A sequence of runs with PET-MAD-S 1.6 in UPET 0.3.1 is carried out to identify the share of Zr replaced by Hf at which the density of Zr2In3Au3 (P-4m2) equals 12.13 g/cm³ within 0.10 g/cm³. The settings considered here are restricted to 0, 25, 50, 75 and 100 %.

Starting at 75 %, the calculation gives 13.14 g/cm³. The result exceeds the target. A second run, at 100 %, is needed to establish the direction, and it gives 13.66 g/cm³.

A straight line through the last two runs reaches the target at about 26 %. The nearest available setting, 25 %, gives 12.10 g/cm³. The result is therefore sufficiently close to the target of 12.13 g/cm³, and no further runs were needed.

The calculations are summarised below in the order of their execution.

```
share replaced (%)  density (g/cm³)
75                            13.14
100                           13.66
25                            12.10
```